We calculate the effective electron mass of 13 crystals that contain bismuth one after another, with PBE+D3 in CP2K, until one lands within 0.02 mₑ of 0.25 mₑ. The table lists the minimum direct gap of every candidate, taken from earlier calculations.

| candidate | structure | minimum direct gap (eV) |
|---|---|---|
| BiPF10 | P-1 | 1.84 |
| Cd3Bi2S2Cl8 | C2/m | 2.65 |
| BiSb3S6 | R3m | 0.30 |
| Li3Bi | Fm-3m | 1.34 |
| BiSbSe2Br2 | P2_1/m | 1.44 |
| BiCl3 | P-31m | 2.91 |
| LiBiO3 | R-3 | 1.13 |
| BiSbSe2Cl2 | P2_1/m | 1.44 |
| BiBr3 | P-31m | 2.46 |
| SrBiSbO6 | P312 | 1.65 |
| Bi4S3O3 | C2 | 1.06 |
| BiSb3S6 | Cm | 0.31 |
| CuBiO2 | P3m1 | 0.88 |

In crystals that contain bismuth, a larger minimum direct gap usually comes with a larger effective electron mass, according to earlier results. The search relies on this. For BiSbSe2Cl2, the first candidate, the calculation gives 0.32 mₑ. The result exceeds the target. We move to a smaller minimum direct gap and pick LiBiO3 (1.13 eV), which gives 0.33 mₑ. The result for LiBiO3 moves away from the target, against the rule of thumb, so the minimum direct gap does not decide everything. Since the value is too high, we choose Bi4S3O3, whose minimum direct gap is smaller at 1.06 eV. Its result is 0.25 mₑ. The result matches the target of 0.25 mₑ within the tolerance. This is the crystal the search looks for.